Target: a Debye temperature of 668 K, within 10 K, for one of 12 crystals that contain phosphorus. Calculations are done one at a time with SevenNet-0 in SevenNet. Known mean nearest-neighbour distance values for the candidates, from earlier calculations:

| candidate | structure | mean nearest-neighbour distance (Å) |
|---|---|---|
| Si2P2S | Cmc2_1 | 2.1903 |
| TaNbWP3 | Amm2 | 2.4945 |
| AsP2N5 | Cm | 1.6959 |
| Al2In2BP5 | Cm | 2.2675 |
| GaB3P4 | P-43m | 2.0370 |
| Al5As3P2 | R3m | 2.4159 |
| Cd2SiGeP4 | I-4 | 2.3604 |
| Na6BiP | P-6m2 | 2.9857 |
| Al2Ga2SbP3 | Pm | 2.4034 |
| In3Sb2P | Imm2 | 2.6905 |
| Ga3InSb2P2 | R3m | 2.4962 |
| Al2Ga4As3P3 | Cm | 2.4054 |

Guide for the choice: in earlier results for crystals that contain phosphorus, a larger mean nearest-neighbour distance mostly comes with a lower Debye temperature.

The first calculation, for Al2Ga4As3P3, gives 327 K.

The result is below target. Next comes AsP2N5, whose mean nearest-neighbour distance is smaller at 1.6959 Å, and it gives 665 K.

Search ends at AsP2N5, which gives 665 K.